# The strain along [100] under uniaxial stress at which HfSi (Pnma) reaches a chosen uniaxial stress

The task is to find the strain along [100] under uniaxial stress at which HfSi (Pnma) has a uniaxial stress of -3.23 GPa, to within 0.40 GPa. The uniaxial stress is calculated with MACE-MPA-0 in MACE. Only the settings -2, -1, +1 and +2 % are available for the runs, so the answer has to be one of these.

The first run, at +1 %, gives 1.95 GPa. It is known that more stretching needs more tensile stress. Since the value so far is too high, this points the search toward -2 %, and that setting gives -4.02 GPa. The target lies between the results at -2 % and +1 %, so the next run is at -1 %, between the two. It gives -2.01 GPa. No setting meets the target. The target of -3.23 GPa falls between the results for -2 % and -1 %, two neighbouring settings, yet both miss it by more than the tolerance. The nearest result comes from -2 %, at -4.02 GPa, and a straight line between the two gives roughly -1.6 %.